Finding the share of O replaced by Se that gives Na2O (antifluorite) a chosen bulk modulus

For Na2O (antifluorite), the bulk modulus should reach 38.9 GPa, within 1.0 GPa. The task is to find the share of O replaced by Se at which this happens. Each run is a PBEsol calculation in VASP 6.6.1. The set of possible settings is 0, 25, 75 and 100 %, and no others can be run.

The first calculation is at 75 %. The result is 27.8 GPa. This value is too low. One run does not show which way to go. So a second run is made at 0 %. It gives 48.6 GPa. The last two runs define a straight line. This line reaches the target at roughly 35 %. The run at the nearest setting, 25 %, gives 38.2 GPa. The target of 38.9 GPa is met within the tolerance. The search took three runs.